**Finding the right biaxial strain in the (001) plane for a chosen volume per atom in BaPbO3 (Imma)**

The goal is a volume per atom of 16.523 Å³ for BaPbO3 (Imma), give or take 0.020 Å³. The question is what biaxial strain in the (001) plane gets there. We use PBEsol calculations in SIESTA to find out. Runs were possible at a fixed set of settings only. These were 0, +0.8, +1.6 and +2.4 %.

A first calculation at 0 % gives 16.053 Å³.

The current value is too low. Here the physics helps, since stretching a crystal usually gives it more volume. The next setting is therefore +1.6 %. It gives 16.370 Å³.

A straight line through the last two runs hits the target at about +2.37 %. The nearest available setting is +2.4 %. It gives 16.524 Å³.

Done. At +2.4 %, we get 16.524 Å³. In total, the search needed three runs.

Here are all the runs from this search, in the order they were carried out.

| strain (%) | volume per atom (Å³) |
|---|---|
| 0 | 16.053 |
| 1.6 | 16.370 |
| 2.4 | 16.524 |